The task is to find, among 13 crystals that contain selenium, a crystal whose density is 4.333 g/cm³ to within 0.100 g/cm³. I run MACE-MPA-0 calculations in MACE for one candidate after another. The following list shows the mean atomic mass of all candidates, which is available before the search begins.

```
candidate    structure  mean atomic mass (u)
KHf2BiSe6       P4/mmm                   108
SiSnSe4             P2                    77
Ru3Pb2Se2         R-3m                   125
KNaPt4Se3S3         Cm                    98
Fe5CuSe6           R-3                    68
Mg5PbSe4S2          Cm                    59
Zn2PbSe3          Immm                    96
Mg3Se2S         Cmc2_1                    44
Ga2In2Te3Se       Pmm2                   104
RuSe2           rutile                    86
MgPbSe2           R-3m                    97
Ca3SnSe4          Pmmm                    69
GeSn3Se4        P4/mmm                    93
```

I choose the next candidate using a trend from earlier results: in crystals that contain selenium, a higher mean atomic mass mostly comes with a higher density.

I start with KNaPt4Se3S3, whose density comes out as 6.777 g/cm³.

The result lies above the target. Next I take Ca3SnSe4, with a lower mean atomic mass of 69 u, and obtain 4.242 g/cm³.

With this crystal I have found the one with 4.333 g/cm³, after two runs in all.